# Finding the strain along [100] under uniaxial stress that gives Si3Ge (Cm) a chosen uniaxial stress

The goal is to find the strain along [100] under uniaxial stress that gives Si3Ge (Cm) a uniaxial stress of -0.8 GPa, within 0.2 GPa. Calculations with MACE-MPA-0 in MACE 0.3.16 are used for this. Runs are possible only at the following settings: -1.5, -0.75, +0.75 and +1.5 %.

The first calculation is at +1.5 %. The result is 1.8 GPa. So far the result is too high. Since more stretching needs more tensile stress, the next setting should be +0.75 %. The run with +0.75 % gives 0.9 GPa. Following a straight line through the last two points, the target lies near -0.67 %. The next run is therefore at -0.75 %. It gives -0.9 GPa. The result matches -0.8 GPa within the tolerance. So the search stops after three runs.